Among 14 crystals of space group R3m, a crystal with a density of 7.37 g/cm³, within 0.20 g/cm³, is sought. Each density comes from a PBEsol calculation in VASP, done one candidate after another.

For every candidate, the mean atomic mass is known in advance:

| candidate | mean atomic mass (u) |
|---|---|
| ZnBeTeSe | 70 |
| Ge5Sn2C | 77 |
| GeSnSeC | 71 |
| BiSe3 | 111 |
| RbK2Au3Sb2 | 125 |
| AlGa6As3P4 | 57 |
| RbYBr2Cl2 | 68 |
| KBrO3 | 33 |
| TiNb3C2N2 | 47 |
| Ge4SnTeS4 | 67 |
| Zn4PbTe5 | 111 |
| Si2GeSn2 | 73 |
| In5As4N | 89 |
| Zn2Hg2SeS3 | 88 |

Earlier results for crystals of space group R3m show that those with a higher mean atomic mass mostly have a higher density, and this guides the choice.

Ge5Sn2C is the first candidate. Its density is 5.68 g/cm³. BiSe3 follows, as its mean atomic mass of 111 u is higher and the last result was too low. The result is 7.49 g/cm³. That value lies within the tolerance, and the search among crystals ends here after two runs.